### A screen of crystals of four elements for a given band gap

We look for a band gap of 1.69 eV, within 0.10 eV, among 9 crystals of four elements. Each candidate is calculated separately. The method is WC, the program PySCF. We did not relax the structures again. They had been relaxed with PBE before. Each candidate's mean atomic mass is known in advance. It is listed below.

| candidate | structure | mean atomic mass (u) |
|---|---|---|
| Ga2InSbAs2 | P3m1 | 87.6 |
| ScAl2GaO6 | R3 | 26.5 |
| BaAg2SnS4 | I222 | 75.0 |
| ScAl2InN4 | Pm | 33.7 |
| Ba2TiSnO6 | Fm-3m | 53.7 |
| BaSrTi2O6 | Fm-3m | 41.7 |
| Ti3Co3Si2Ge | P-6 | 49.9 |
| MnCoNiPd | Pmm2 | 69.7 |
| Sr2ScVO6 | I4/m | 36.7 |

Earlier results for crystals of four elements show a pattern. Those with a higher mean atomic mass mostly have a smaller band gap. We use this to choose the next candidate.

First we calculate ScAl2InN4. Its band gap is 2.17 eV. The value is above the target. Next comes BaSrTi2O6, whose mean atomic mass is higher at 41.7 u. The result is 1.68 eV. This is the crystal we want. It took two runs to find it.